Calculations with r2SCAN+rVV10 in the unnamed code are used to search 9 crystals that contain lead for one with a formation energy of -2.695 eV/atom, within 0.090 eV/atom. Only one candidate is calculated at a time.

The table below lists the volume per atom of the candidates, taken from earlier calculations.

| candidate | volume per atom (Å³) |
|---|---|
| Pb3SO6 (Cmcm) | 17.502 |
| Pb2SeS (P4/nmm) | 27.619 |
| Li2WPbO6 (P4/m) | 11.870 |
| ThCoPb (P-62m) | 21.626 |
| Sc2PbTe4 (R-3m) | 31.321 |
| K2Ge2Pb2O7 (P-3) | 17.210 |
| SnPb2Te2Se (P-3m1) | 31.597 |
| CaZr2PbO6 (Pmm2) | 14.235 |
| PbS (rock salt) | 26.217 |

For crystals that contain lead, earlier results indicate that the formation energy is mostly higher where the volume per atom is larger. This trend is used in choosing the next candidate. The first candidate is SnPb2Te2Se, and its formation energy is found to be -0.475 eV/atom. As the result is too high, CaZr2PbO6 is taken next, its volume per atom of 14.235 Å³ being smaller. The calculation gives -3.136 eV/atom. If the last two results are joined by a straight line, the target corresponds to a volume per atom of roughly 17.112 Å³. Among those not yet calculated, K2Ge2Pb2O7 (17.210 Å³) is nearest, and the result is -1.799 eV/atom. On the basis of the results obtained and the rule used to guide the search, the required crystal is expected to have a volume per atom between 14.235 Å³ and 17.210 Å³. None of the candidates not yet calculated falls within this interval. The closest value found is that of CaZr2PbO6, -3.136 eV/atom, and the search is therefore ended after three runs.